The question here is at which strain along [100] under uniaxial stress the volume per atom of AlInAs2 (P-4m2) reaches 25.40 Å³, within 0.02 Å³. We answer it with PBEsol calculations in VASP 6.6.1. The settings we can run are -1.6, -0.8, 0, +0.8 and +1.6 %, and those are the only ones available to us.

First we try −1.6 %. The result is 25.20 Å³.

The result is too low. It helps to recall that stretching a crystal usually gives it more volume. Following that, we try 0 %, which gives 25.39 Å³.

That is within the tolerance, and the search stops after two runs.